We want to know at which pressure the minimum direct gap of Al2GaInO6 (R3) comes to 5.086 eV, allowing 0.010 eV either way. mBJ calculations in VASP will tell us. The atomic positions and cell shapes were relaxed with PBE first. The settings you can choose from are 0, 2, 4 and 6 GPa, and nothing in between can be run.

We start at 0 GPa and get 4.991 eV.
Our first run sat at the end of the range of settings, and its value came out too low. Only settings on one side remain, so we try 2 GPa next, which gives 5.085 eV.
We are within the tolerance now, so the search stops here after two runs.